Which biaxial strain in the (0001) plane gives SiO2 (P3_221) a strain normal to the plane of −0.06 %, within 0.02 %? This is determined with PBEsol in Quantum ESPRESSO 7.5. The settings open to calculation are -1, -0.5, +0.5 and +1 %, and no others.

At −0.5 % the result is 0.11 %. So far the result is too high, and because a crystal that is stretched in a plane usually gets thinner across it, the search moves to +1 %: −0.14 %. The last two runs, joined by a straight line, put the target at about +0.52 %. The run at +0.5 %, nearest available, gives −0.07 %. That is close enough to the target, so the search stops here.

The table below gives every run in order of execution.

```
strain (%)  normal strain (%)
−0.5                     0.11
1                       −0.14
0.5                     −0.07
```